**Searching over the pressure for a wanted density of CuPd (CsCl type)**

We vary the pressure for CuPd (CsCl type). The goal is a density of 11.32 g/cm³, within 0.04 g/cm³. The calculations use r2SCAN in the unnamed code. Settings in between cannot be run. The allowed settings are 0, 4, 8, 12 and 16 GPa.

A first run at 0 GPa gives 10.66 g/cm³. The result so far is too low. We know that pressure raises the density. So the next run uses 4 GPa. It gives 10.90 g/cm³. A linear estimate from the last two runs points to about 11.0 GPa. We take the nearest setting, 12 GPa. The result is 11.32 g/cm³. The value lies within the tolerance. We stop after three runs.